**The ionisation energy across sheets that contain oxygen and the choice of a candidate**

In this protocol the ionisation energy of 10 sheets that contain oxygen is calculated one crystal after the other with PBE0@PBE in GPAW until one of them reaches 6.912 eV within 0.200 eV. Before these calculations, the crystal structures had been relaxed with rev-vdW-DF2. The following table lists the band gap of each candidate, as known from earlier calculations.

```
candidate,form,band gap (eV)
WO2,"parallel, O over a hollow",2.699
CdMoTeO6,2 layers,5.210
PbO,5 layers,2.949
SnPbO2,4 layers,2.064
LiSbO2,3 layers,3.071
MoO3,single layer,3.928
PbSeO3,2 layers,5.149
PbHClO,single layer,5.110
GeSnO2,single layer,3.220
MgPbO2,2 layers,3.280
```

Earlier results for sheets that contain oxygen show that those with a larger band gap mostly also have a higher ionisation energy, and this guides the choice of the next candidate.

The search starts with PbSeO3, whose ionisation energy is calculated to be 7.125 eV. To bring the value down toward the target, a crystal with a smaller band gap is chosen next: PbHClO, at 5.110 eV, which gives 7.019 eV. This crystal thus meets the target within the tolerance, which concludes the search after two runs.